Calculations with PET-OMAD-S in UPET 0.3.1 are made one candidate at a time, to find which of 11 crystals that contain germanium has a transverse speed of sound of 4.22 km/s, within 0.09 km/s.

The table below lists the volume per atom of each candidate, taken from earlier calculations.

| candidate | structure | volume per atom (Å³) |
|---|---|---|
| GeSn2Pb | Pm | 33.15 |
| Si5Ge4Sn | R3m | 22.34 |
| Si4GeSn3 | P-43m | 25.40 |
| Cd4Ge4As3P5 | Cm | 23.80 |
| GeSn4C3 | P-43m | 18.72 |
| TiVSi2Ge2 | F222 | 13.99 |
| W2SiGeO8 | Pmmm | 10.04 |
| TiNbSi2Ge2 | F222 | 14.91 |
| SiGe9 | R3m | 22.46 |
| ZrWSi3Ge | Amm2 | 15.03 |
| Si2Ge3Pb | Cm | 24.25 |

Previous results offer a hint for crystals that contain germanium: where the volume per atom is larger, the transverse speed of sound is mostly lower.

1. First up is TiNbSi2Ge2, with a result of 4.06 km/s.
2. Below the target, then. Next in line is TiVSi2Ge2, chosen for its smaller volume per atom of 13.99 Å³, and it gives 4.25 km/s.

This is the crystal the search was looking for, found after two runs.